# The band gap of crystals that contain tellurium and the search for a given value

Among 8 crystals that contain tellurium, I looked for one with a band gap of 0.605 eV, within 0.030 eV, calculating the band gap with LDA in GPAW for one candidate at a time. The crystal structures had been relaxed beforehand with r2SCAN. The mean atomic mass is already known for every candidate and is listed below:

| candidate | mean atomic mass (u) |
|---|---|
| HfSnTe2S2 (Imma) | 102.75 |
| TlTe (I4/mcm) | 165.99 |
| Ga2PbTe4 (Cccm) | 122.44 |
| Mg2ZnHgTe4 (I-42m) | 103.12 |
| Pb4Te3Se (P4/mmm) | 161.32 |
| Mg4Hg2Te4SeS (C2) | 93.32 |
| In2TeS2 (I4_1md) | 84.27 |
| GeSn2Te2Se (P3m1) | 107.37 |

Earlier results for crystals that contain tellurium show that those with a higher mean atomic mass mostly have a smaller band gap. I used this to guide the choice of candidates. The first candidate was In2TeS2, for which the band gap came out as 1.345 eV. Since this exceeds the target, I turned to a crystal with a higher mean atomic mass, namely Ga2PbTe4 (122.44 u), and obtained 0.623 eV. This crystal is therefore the one sought, found after two runs.